At which pressure does the lattice parameter c of TiSi2 (Fddd) reach 8.44 Å, within 0.01 Å? This was determined with r2SCAN calculations in the unnamed plane-wave code. Only the settings 0, 2, 4 and 6 GPa were accessible in the calculations.

The first run, at 0 GPa, gives 8.52 Å. Given that pressure usually shortens the lattice parameters, and that the value so far is too high, the next setting is 4 GPa. It gives 8.47 Å. From a straight line through the two most recent results, the target should be met at roughly 6.4 GPa. At 6 GPa, the nearest available setting, the result is 8.44 Å. With 8.44 Å at 6 GPa, the target is met after three runs.